Screening crystals of three elements for a target minimum direct gap

The target is a minimum direct gap of 5.2 eV, within 0.2 eV, among 12 crystals of three elements. The minimum direct gap is obtained for one candidate at a time from G0W0@PBE calculations in VASP 6.6.1. The calculations were performed on structures relaxed beforehand with PBEsol.

Prior to the search, the mean atomic mass of each candidate is known. These values are given below.

```
candidate     structure  mean atomic mass (u)
BaIn2P2        P6_3/mmc                    86
Cs2SnCl6          Fm-3m                    66
Sc2Ti2O7           C2/m                    27
SiSnC2           P6_3mc                    43
Al2InN3            Immm                    35
TaFeSb     half-Heusler                   120
PbAs2O6           P-31m                    50
Ga3AlN4            Amm2                    37
Rb3BrCl2          P-3m1                    68
CuAgBr2           P-4m2                    83
BeSiN2            I-42d                    16
TaBiO4             Cmmm                    76
```

For crystals of three elements, earlier results indicate that the minimum direct gap is mostly smaller where the mean atomic mass is higher. The choice of the next candidate follows this. A first calculation for PbAs2O6 yields 4.6 eV. With the value too low, SiSnC2 is chosen next for its lower mean atomic mass of 43 u. Its result is 3.2 eV. For SiSnC2, the result deviates further from the target, which the rule of thumb does not predict. Factors other than the mean atomic mass evidently contribute, and the search continues. As the value falls short of the target, the next candidate is chosen with a lower mean atomic mass. This is BeSiN2 (16 u), which yields 5.1 eV. The target is reached with BeSiN2, whose calculated value is 5.1 eV, after three runs.